### Reaching a wanted lattice parameter a in CN (Pnnm): a scan of the share of C replaced by Si

Using r2SCAN in VASP, we search for the share of C replaced by Si that gives CN (Pnnm) a lattice parameter a of 4.413 Å, within 0.040 Å. The choice is limited to 0, 25, 50, 75 and 100 %, because runs were possible only at these settings.

The search begins at 0 %, and the result there is 3.937 Å. With the first run at the limit of the range and its value too low, only the settings on the far side were left to try. 25 % came next and gave 4.142 Å. A straight line through the last two runs reaches the target at about 58 %. The nearest available setting is 50 %, which gives 4.429 Å. The difference from the target is within the tolerance, and the search was complete after three runs.

The runs described so far are summarised below in the order in which they were made.

```
share replaced (%)  a (Å)
0                   3.937
25                  4.142
50                  4.429
```